# Finding the strain along [11-20] under uniaxial stress that gives Ti3V2CN4 (R-3m) a chosen uniaxial stress

I want to find the strain along [11-20] under uniaxial stress at which Ti3V2CN4 (R-3m) has a uniaxial stress of -7.94 GPa, within 0.70 GPa. For this I use GFN1-xTB in tblite. Keep in mind that the only settings I am able to compute are -2.4, -1.2, +1.2 and +2.4 %.

The first run, at -1.2 %, gives -3.68 GPa.

I have a value that is too high. Because more stretching needs more tensile stress, the next setting to try is -2.4 %, and it yields -7.57 GPa. This is near enough to -7.94 GPa, and the search is finished.